**Band gap of Ag3SbS3 (R3c) as a function of biaxial strain in the (0001) plane**

The aim is to find the biaxial strain in the (0001) plane at which Ag3SbS3 (R3c) has a band gap of 0.375 eV to within 0.005 eV. Each run is a PBEsol calculation in VASP 6.6.1. Only -2.4, -1.6, -0.8 and 0 % can be used as settings for the runs.

At 0 %, the first calculation yields 0.415 eV.
Since the first run, at the extreme setting, came out too high, the search can only move in one direction. −0.8 % comes next and gives 0.378 eV.
With the result this close to 0.375 eV, within the tolerance, no further runs are needed. The search took two runs.